### Screening crystals of three elements by effective electron mass: a guide for beginners

The task is to pick out, from 12 crystals of three elements, one that has an effective electron mass of 0.300 mₑ within 0.009 mₑ. We calculate the effective electron mass for a single candidate at a time with WC, run in Elk. For these calculations we started from crystal structures that had been relaxed with PBE.

The band gap of each candidate is already known from earlier calculations, and the table below lists it.

| candidate | band gap (eV) |
|---|---|
| KCdF3 (cubic perovskite) | 2.973 |
| KMgF3 (cubic perovskite) | 6.876 |
| Al4AsP3 (P-43m) | 1.192 |
| ScInN2 (R-3m) | 1.812 |
| Al2CS (R3m) | 0.841 |
| YAlO3 (cubic perovskite) | 2.795 |
| Zn2TeSe (P3m1) | 0.315 |
| Sc2AlN3 (P-3m1) | 0.358 |
| Li3SI (R3) | 3.419 |
| Sc2InN3 (P-3m1) | 0.987 |
| Sc2GaN3 (P-3m1) | 0.764 |
| KZnF3 (cubic perovskite) | 3.592 |

We can let earlier results guide the search. Among crystals of three elements, those with a larger band gap have mostly also shown a larger effective electron mass.

We begin with ScInN2, whose effective electron mass comes out as 0.701 mₑ.

Since the result is too high, the next candidate should have a smaller band gap. Zn2TeSe, at 0.315 eV, gives 0.064 mₑ.

A linear estimate from the last two results gives a band gap of about 0.870 eV. The closest remaining candidate is Al2CS, at 0.841 eV. The result is 0.325 mₑ.

From a linear estimate based on the last two results, the target lies at a band gap of about 0.791 eV. Among those left, Sc2GaN3 is nearest (0.764 eV) and gives 0.396 mₑ.

With Sc2GaN3, the value went the wrong way, so the band gap cannot be the only thing that counts. The search goes on. To bring the value down toward the target, we pick a crystal with a smaller band gap, namely Sc2AlN3 with 0.358 eV. It yields 0.306 mₑ.

That is close enough to 0.300 mₑ, which makes this crystal the one we wanted. We needed five runs to find it.